Target: minimum direct gap = 3.45 eV ± 0.10 eV. Candidates: 9 crystals of space group P3m1 that contain oxygen. Method: r2SCAN+rVV10 in VASP, one candidate per run. All calculations use structures previously relaxed with PBE.

The mean atomic mass of each candidate is already known and is listed below.

<table>
<tr><th>candidate</th><th>mean atomic mass (u)</th></tr>
<tr><td>ZrHfSnO6</td><td>54</td></tr>
<tr><td>La5LuO9</td><td>68</td></tr>
<tr><td>La5ScO9</td><td>59</td></tr>
<tr><td>ZrHfSiO6</td><td>44</td></tr>
<tr><td>ZrHfTiO6</td><td>46</td></tr>
<tr><td>Zn5CdO6</td><td>45</td></tr>
<tr><td>MgZnO2</td><td>30</td></tr>
<tr><td>MgZn2CdO4</td><td>41</td></tr>
<tr><td>La5YO9</td><td>62</td></tr>
</table>

Earlier results for crystals of space group P3m1 that contain oxygen show that those with a higher mean atomic mass mostly have a larger minimum direct gap. This guides the choice of the next candidate. Run 1: ZrHfSiO6, 2.86 eV. Too low. Next: ZrHfTiO6, with a higher mean atomic mass (46 u). Result: 2.31 eV. Deviation: the result for ZrHfTiO6 lies further from the target, although its mean atomic mass suggested otherwise. The mean atomic mass is not decisive by itself. The search is continued. Since the value lies below the target, ZrHfSnO6 is chosen for its higher mean atomic mass of 54 u. It yields 3.50 eV. This is the crystal sought. The search is complete after three runs.